In this exercise we ask at which biaxial strain in the (001) plane the density of AgAu2 (Immm) reaches 17.185 g/cm³, within 0.020 g/cm³. We answer it with LDA calculations in SIESTA. Keep in mind that results can be obtained for -4.5, -3, -1.5 and 0 % only, so those are the settings we can check.

At 0 %, the first calculation gives 16.748 g/cm³.

With the result too low, we use a piece of physics: stretching a crystal usually lowers its density. That puts the next setting at -1.5 %, and the calculation gives 16.950 g/cm³.

A linear estimate from the last two runs puts the target at roughly -3.2 %. The nearest setting we can use is -3 %, which gives 17.090 g/cm³.

Using a linear estimate through the last two points gives about -4.0 %. The nearest setting is -4.5 %, and there the value is 17.175 g/cm³.

The result falls within the tolerance, so the search is finished after four runs.